Which of 11 crystals that contain selenium has a minimum direct gap of 1.048 eV, within 0.090 eV? The minimum direct gap is calculated with SCAN in VASP 6.6.1, one candidate at a time.

The formation energy of each candidate is known from earlier calculations and is listed in the following table.

\begin{tabular}{lrr}
\hline
candidate & structure & formation energy (eV/atom) \\
\hline
AlInSe3 & Cm & -0.73 \\
Cd3SeS2 & I-4m2 & -0.74 \\
AlPSe4 & I-4 & -0.46 \\
CsAu3Se2 & P-3m1 & -0.56 \\
CsLiSe & P4/nmm & -1.37 \\
WSe3 & P-42\_1m & 0.02 \\
MgSe & rock salt & -1.43 \\
Ge3Te2Se & C2/m & -0.07 \\
ZrHfSe4 & P-4m2 & -1.19 \\
SrZrSeO2 & P4/mmm & -2.84 \\
Ag3AsSe3 & R3c & -0.11 \\
\hline
\end{tabular}

In earlier results for crystals that contain selenium, the formation energy and the minimum direct gap mostly change in opposite directions: a higher formation energy is accompanied by a smaller minimum direct gap. The choice of candidates follows this trend. The first candidate is AlPSe4, and its minimum direct gap comes out as 2.048 eV. The value exceeds the target. Next, WSe3 is chosen for its higher formation energy (0.02 eV/atom), and 1.074 eV is obtained. This crystal is accordingly taken as the one that was looked for, and no further crystals are examined.